### A search over crystals that contain palladium for a chosen density

In this exercise we look among 17 crystals that contain palladium for one with a density of 3.15 g/cm³, within 0.20 g/cm³. The density is calculated for one candidate at a time with MACE-MPA-0 in MACE.

For each candidate we already know the mean atomic mass, as listed below.

| candidate | mean atomic mass (u) |
|---|---|
| NiPdH4S2O10 (P-1) | 21.8 |
| NiPdGe2 (Pmc2_1) | 77.6 |
| FePd3 (I4/mmm) | 93.8 |
| TiPd (CsCl type) | 77.1 |
| Co2Pd5Pt (Pm) | 105.6 |
| NiPd3 (C2/c) | 94.5 |
| Ni3Pd2 (R-3m) | 77.8 |
| FePd6Pt (P4/mmm) | 111.2 |
| Co2PdIrSi4 (Pm) | 66.1 |
| Fe4Co3Pd (Im-3m) | 63.3 |
| Co10Ag3Pd (Pm) | 72.8 |
| CdPdO2 (P4/mmm) | 62.7 |
| Pd4Bi3Sb (P-6m2) | 146.8 |
| ScCoPd (Imma) | 70.1 |
| PdIrSi2 (P2_1/m) | 88.7 |
| In4CuPd (I422) | 104.9 |
| InAg2AuPd (R3m) | 126.8 |

Among crystals that contain palladium, earlier results show that the density is mostly higher when the mean atomic mass is higher, which gives us a sensible order in which to test the candidates.

1. The calculation for NiPdGe2, our first candidate, yields 8.55 g/cm³.
2. Because the value is above the target, we look for a lower mean atomic mass and take NiPdH4S2O10 (21.8 u). Its result is 3.26 g/cm³.

The search among the crystals is complete, since this one meets the target of 3.15 g/cm³.